Which value of the share of Pb replaced by Ge gives PbO2 (rutile) the required maximum zone-centre vibration frequency

Here is a search problem. For PbO2 (rutile), at which share of Pb replaced by Ge does the maximum zone-centre vibration frequency come to 727.3 cm⁻¹ within 10.0 cm⁻¹? The runs use PBEsol in VASP. The available settings are limited to 0, 25, 50, 75 and 100 %.

We start at 0 %. The result is 613.5 cm⁻¹. We began at one end of the range and got a value below the target. The search can only continue in one direction now. Trying 25 % gives 666.0 cm⁻¹. From the last two results, a straight line suggests about 54 %. So we try 50 %, the nearest available setting. The result is 729.4 cm⁻¹. We are within the tolerance now, and the search stops.

To keep track of the steps, the following table gives each run in turn, starting with the first.

```json
[
  {"share replaced (%)": 0, "max. vibration at Γ (cm⁻¹)": 613.5},
  {"share replaced (%)": 25, "max. vibration at Γ (cm⁻¹)": 666.0},
  {"share replaced (%)": 50, "max. vibration at Γ (cm⁻¹)": 729.4}
]
```